This search goes through 10 crystals of space group Imm2 to find a band gap of 1.16 eV, within 0.06 eV. We calculate the band gap with PBE in Quantum ESPRESSO for one crystal at a time. The crystal structures come from an earlier relaxation with PBEsol.

The table below lists the mean atomic mass of each candidate, which is already known:

```
candidate	mean atomic mass (u)
CrW2MoO12	44
Ga2InP3	58
CdHg2Te3	149
Ba2Si3Ge	72
Al3GaInP5	42
BaSrPdO3	63
ScAlInN3	38
GaIn4As5	90
GaIn2P3	65
In3SbP2	88
```

To choose among the candidates, the search uses what earlier results show for crystals of space group Imm2, namely that a higher mean atomic mass mostly comes with a smaller band gap.

The search starts with CrW2MoO12, whose band gap comes out as 0.33 eV. The value falls short, so the search moves to a lower mean atomic mass. ScAlInN3, at 38 u, returns 1.94 eV. The result lies above the target. We therefore turn to Al3GaInP5, whose mean atomic mass of 42 u is higher, and obtain 1.42 eV. The results collected so far and the rule behind the search point to a mean atomic mass between 42 u and 44 u. The untried candidates do not reach into this window, so the search closes without a find. Of the crystals computed, Al3GaInP5 comes closest, with 1.42 eV.